## Finding the share of Zn replaced by Cd at which MgZn2O3 (Cm) reaches a target band gap

For MgZn2O3 (Cm), the share of Zn replaced by Cd is sought at which the band gap equals 1.41 eV to within 0.05 eV. The runs use PBE in CP2K 2026.2. The geometries come from an earlier relaxation with r2SCAN. Calculations can be done at 0, 25, 50, 75 and 100 % and at no other setting.

A first calculation at 100 % yields 0.44 eV. A value that is too low at the outermost setting leaves a single direction open. The search therefore continues with 50 % and obtains 0.82 eV. The last change went the right way without reaching the target. Continuing to 25 % gives 1.04 eV. The last step went the right way but not far enough, so the next run is at 0 %, further on. It gives 1.44 eV. This agrees with 1.41 eV to within the tolerance, and the search is complete. To reach exactly 1.41 eV, the setting would need to be about 1.9 %, as interpolation between runs shows.